# Tuning TlSe (P6_3/mmc) to a chosen Fermi velocity by varying the biaxial strain in the (0001) plane

This search asks which biaxial strain in the (0001) plane gives TlSe (P6_3/mmc) a Fermi velocity of 5.39 ×10⁵ m/s, within 0.01 ×10⁵ m/s. The calculations are done with PBE in GPAW. Runs can be done at -0.5, 0, +0.5 and +1 %, but not at any setting in between or beyond.

We start at +1 % and get 5.33 ×10⁵ m/s.

Starting at one end of the range gave a value below what we want. From here the search can only go one way, so we try 0 %. The result is 5.39 ×10⁵ m/s.

That meets the target of 5.39 ×10⁵ m/s. The search is complete after two runs.